### Selecting one of the crystals of three elements by its Debye temperature

We search 11 crystals of three elements for a Debye temperature of 227.0 K within 20.0 K. The Debye temperature of each candidate is calculated separately with SevenNet-l3i5 in SevenNet 0.13.0. For each candidate, the volume per atom has been calculated before. These values are summarised in the table that follows.

```
candidate,volume per atom (Å³)
MnCoB2 (Amm2),7.872
B6PN5 (Cm),6.679
AgSi2P3 (Cm),19.351
Y6Al2C (Fm-3m),25.319
GdNbSe4 (C2/c),25.623
VWN2 (Pmm2),9.676
NaBeAs (P6_3/mmc),19.127
TaTeF2 (P4/mmm),22.879
Co6NiPt (P-6m2),11.507
Cu6AuSn (P4/mmm),13.898
BaYO3 (Imma),17.379
```

Among crystals of three elements, a larger volume per atom mostly goes with a lower Debye temperature. This is known from earlier results. We use it to choose the next candidate. Starting with MnCoB2, the result is 658.3 K. Too high a result calls for a larger volume per atom. The candidate BaYO3, at 17.379 Å³, gives 330.3 K. A linear estimate gives a volume per atom of about 20.373 Å³. Among the remaining candidates, AgSi2P3 comes closest at 19.351 Å³. It gives 328.9 K. The result is above the target. A larger volume per atom is chosen next: Y6Al2C, with 25.319 Å³, which gives 231.6 K. The crystal therefore meets the target. No further candidates were examined.